**Locating the biaxial strain in the (001) plane at which Sr2SnPbO6 (C2/m) reached the desired minimum direct gap**

The search concerned Sr2SnPbO6 (C2/m): at which biaxial strain in the (001) plane would its minimum direct gap be 0.776 eV, within 0.008 eV? It was carried out with PBE in Quantum ESPRESSO. Only the settings 0, +1.5, +3 and +4.5 % were open to calculation.

The search began at 0 %, where the value came out at 0.939 eV.

The first run used the extreme setting at one end of the available range, and its value was already too high. Only settings on one side of it could therefore bring the value down, and the next run used +1.5 %, which gave 0.910 eV.

The change had been in the right direction but too small. A run further on, at +4.5 %, gave 0.779 eV.

With this value inside the tolerance, the search was complete after three runs.

The entries in the table below follow the sequence in which the calculations were performed.

```
strain (%)  minimum direct gap (eV)
0                             0.939
1.5                           0.910
4.5                           0.779
```